For LaOF (P4/nmm), the question is what strain along [110] under uniaxial stress gives a minimum direct gap of 7.222 eV, within 0.008 eV. Runs at different settings were calculated in GPAW 26.7.0 with HSE06@PBE. Before these calculations, the crystal structures were relaxed with PBEsol, which is another method. It should be kept in mind that runs are possible only at -3.6, -2.4, -1.2 and 0 %.

A first run is made at 0 %, and it gives 7.240 eV.

Since the first result was too high and it came from the setting at the very end of the range, the search had to move in the only direction left. This led to -2.4 %, which gave 7.070 eV.

The results at -2.4 % and 0 % are on either side of the target. The next run is therefore at -1.2 %, between them, and gives 7.221 eV.

Since this lies within the tolerance, no further runs are needed.